Which of 14 crystals that contain lead has a band gap of 1.438 eV, within 0.100 eV? To find out, I calculated the band gap of the candidates one at a time with PBE in GPAW 26.7.0 with local orbitals. The calculations used crystal structures that had previously been relaxed with PBEsol. The mean atomic mass is already known for every candidate and is listed below:

| candidate | structure | mean atomic mass (u) |
|---|---|---|
| Pb2TeS | R-3m | 143.5 |
| Pb3TeSe2 | P2_1/m | 151.2 |
| SnPb3TeSe2S | Pmm2 | 132.2 |
| TaPb2BiO6 | Amm2 | 90.0 |
| Si2Sn3Pb3 | Pmm2 | 129.2 |
| HfPbO3 | I4/m | 86.7 |
| V2PbO6 | Pnma | 45.0 |
| Pb6SeS5 | P-3m1 | 123.5 |
| PbSe | rock salt | 143.1 |
| ScTaPb2O6 | Fm-3m | 73.6 |
| SrZrHfPbO6 | I-4 | 66.1 |
| CaZrHfPbO6 | I-4 | 61.3 |
| Zn2GePbO6 | R3 | 50.7 |
| CsPbBr3 | cubic perovskite | 116.0 |

Earlier results for crystals that contain lead show that those with a higher mean atomic mass mostly have a smaller band gap. I used this to guide the choice of candidates.

I began with Pb3TeSe2, whose band gap came out as 0.466 eV.

As the value was too low, I moved to CsPbBr3, whose mean atomic mass of 116.0 u is lower. It gave 1.498 eV.

This is the crystal sought. The search took two runs in total.